A prescribed minimum direct gap for Lu4NbAlO10 (Cc) and the biaxial strain in the (001) plane required to reach it

The aim is to find the biaxial strain in the (001) plane that brings the minimum direct gap of Lu4NbAlO10 (Cc) to 3.981 eV, within 0.010 eV. This is done by a sequence of calculations with r2SCAN+D3(BJ) in the unnamed code. Relaxation of the crystal structures had been carried out with PBE before the present calculations were made. The settings open to calculation are restricted to 0, +1.5, +3 and +4.5 %.

A value of 3.947 eV results from the first run, at 0 %. A value that is too low was obtained in the first run, which used the end point of the range of settings. The remaining settings all lie on one side of it, and +3 % is taken next. It gives 4.043 eV. A straight line through the last two runs reaches the target at about +1.1 %. The nearest available setting is +1.5 %, which gives 3.984 eV. With this result the target of 3.981 eV is reached within the tolerance, and the search is ended.